**The strain along [001] under uniaxial stress at which SiSn3O8 (Cmmm) reaches a chosen minimum direct gap**

Using PBE in VASP 6.6.1, I searched for the strain along [001] under uniaxial stress at which the minimum direct gap of SiSn3O8 (Cmmm) equals 0.742 eV, within a tolerance of 0.010 eV. Only the settings 0, +1, +2 and +3 % can be run, and no values in between.

I began at 0 %, which gave 0.958 eV. With the extreme setting of the first run giving too high a result, every remaining candidate lay on a single side of it. Of these, +2 % was tried next, and the calculation returned 0.816 eV. On a straight line through the two latest runs, the target falls at about +3.0 %. The run at +3 %, the closest available, gave 0.748 eV. As this is within the tolerance, no further runs were needed. The search took three runs in total.